Which of these 8 crystals of space group Amm2 that contain sulfur has a lattice parameter c of 11.7059 Å, within 0.0300 Å? We calculate the lattice parameter c one candidate at a time with PBE+D3 in CP2K.

We already have the mean atomic mass of each candidate, shown below.

```json
[
  {"candidate": "ZnCd3SeS3", "mean atomic mass (u)": 72.22},
  {"candidate": "Zn3CdSeS3", "mean atomic mass (u)": 60.46},
  {"candidate": "CuSbS2", "mean atomic mass (u)": 62.36},
  {"candidate": "Zn2Cd2SeS3", "mean atomic mass (u)": 66.34},
  {"candidate": "Cd4SeS3", "mean atomic mass (u)": 78.10},
  {"candidate": "CuBiS2", "mean atomic mass (u)": 84.16},
  {"candidate": "CuPS2", "mean atomic mass (u)": 39.66},
  {"candidate": "Zn4Te2SeS", "mean atomic mass (u)": 78.47}
]
```

We can use what is known for crystals of space group Amm2 that contain sulfur. In earlier results, those with a higher mean atomic mass mostly had a larger lattice parameter c, so that is how we pick. Starting with Cd4SeS3, we get 11.9096 Å. Too high, which points to a lower mean atomic mass. ZnCd3SeS3, at 72.22 u, gives 11.6972 Å. That is close enough to 11.7059 Å. This crystal is the answer, and the search took two runs.